# A target density among crystals that contain oxygen

Among 14 crystals that contain oxygen, we look for a density of 7.062 g/cm³, within 0.200 g/cm³. Calculations with MACE-MPA-0+D3(BJ) in MACE 0.3.16 handle one candidate at a time.

Before any calculation, the mean atomic mass of every candidate is at hand:

```json
[
  {"candidate": "SrLi4B2O6 (P4_2/mnm)", "mean atomic mass (u)": 17.9},
  {"candidate": "LuScAl2O6 (I-42m)", "mean atomic mass (u)": 37.0},
  {"candidate": "InO (I4/mmm)", "mean atomic mass (u)": 65.4},
  {"candidate": "MgGa2O4 (spinel)", "mean atomic mass (u)": 32.5},
  {"candidate": "Ce3SnO8 (C2/m)", "mean atomic mass (u)": 55.6},
  {"candidate": "ScHO2 (Cmc2_1)", "mean atomic mass (u)": 19.5},
  {"candidate": "K2NbBiO6 (Fm-3m)", "mean atomic mass (u)": 47.6},
  {"candidate": "Sc2ZnSnO6 (P-6m2)", "mean atomic mass (u)": 37.0},
  {"candidate": "LuYO3 (P2_1/m)", "mean atomic mass (u)": 62.4},
  {"candidate": "H5SeC9ClO (P-1)", "mean atomic mass (u)": 14.3},
  {"candidate": "BaZrHfSnO6 (Fmm2)", "mean atomic mass (u)": 62.2},
  {"candidate": "KYZr2O6 (Amm2)", "mean atomic mass (u)": 40.6},
  {"candidate": "SrHfO3 (R-3c)", "mean atomic mass (u)": 62.8},
  {"candidate": "AlGaO3 (Cm)", "mean atomic mass (u)": 28.9}
]
```

The choice of candidates draws on a trend seen in crystals that contain oxygen. There, a higher mean atomic mass mostly goes with a higher density.

We start with SrLi4B2O6. The calculation gives 2.776 g/cm³. The result is too low. The next pick is BaZrHfSnO6, with a higher mean atomic mass of 62.2 u. It returns 6.957 g/cm³. This crystal is the one the search was looking for.